At which volume per atom does the pressure of PtP (zinc blende) reach −1.4 GPa, give or take 0.6 GPa? Calculations with r2SCAN in VASP 6.6.1 can answer that. Results can be obtained for 18.102, 18.857, 19.234 and 20.176 Å³ and nothing in between.

The search opens at 20.176 Å³, with a result of −8.7 GPa. With the current value too low, we can use a simple physical fact. A smaller volume means a higher pressure. Following this, the search moves to 18.857 Å³ and obtains −0.1 GPa. Since the runs at 18.857 Å³ and 20.176 Å³ bracket the target, we try 19.234 Å³, which lies between them, and get −2.9 GPa. The search ends without a match. Settings 18.857 Å³ and 19.234 Å³ sit next to each other and bracket the target of −1.4 GPa, but both results miss it by more than the tolerance. Of the two, 18.857 Å³ comes closer, with −0.1 GPa. Drawing a straight line between them puts the target at roughly 19.03 Å³.